To find which of 11 films that contain zinc has an ionisation energy of 6.007 eV within 0.070 eV, I calculated the ionisation energy for one candidate at a time with LDA in Quantum ESPRESSO 7.5. For each candidate, the band gap is known from earlier work. The table lists them.

| candidate | crystal structure | film | band gap (eV) |
|---|---|---|---|
| ZnHgTeSe(11-20) | R3m | 6.4 Å | 1.1 |
| BaZn2As2(010) | Pnma | 6.3 Å | 0.5 |
| MgZnO2(11-20) | R3m | 4.8 Å | 2.0 |
| TiZnMoO6(010) | Cm | 7.3 Å | 2.6 |
| ZnO(100) | P4_2/mnm | 8.3 Å | 1.2 |
| ZnS(10-10) | wurtzite | 9.7 Å | 2.3 |
| ZnCd2SeS2(010) | Cm | 8.0 Å | 1.6 |
| ScZnAlO4(11-20) | R3m | 8.0 Å | 3.1 |
| MgZn4S5(11-20) | R3m | 7.6 Å | 2.5 |
| LiZnSb(11-20) | P6_3mc | 4.3 Å | 0.9 |
| MgZn3CdS5(11-20) | R3m | 7.7 Å | 2.4 |

For films that contain zinc, previous results suggest that the band gap and the ionisation energy tend to rise together. So a candidate with a larger band gap is likely to have a higher ionisation energy as well.

First up is LiZnSb(11-20), with an ionisation energy of 4.476 eV. Too low. A larger band gap should help, so MgZn4S5(11-20) is next, with a band gap of 2.5 eV, and it gives 6.232 eV. A linear estimate from the last two results suggests a band gap of about 2.3 eV. Among those left, ZnS(10-10) is closest with 2.3 eV. Its result is 6.069 eV. So this crystal is the one, found after three runs.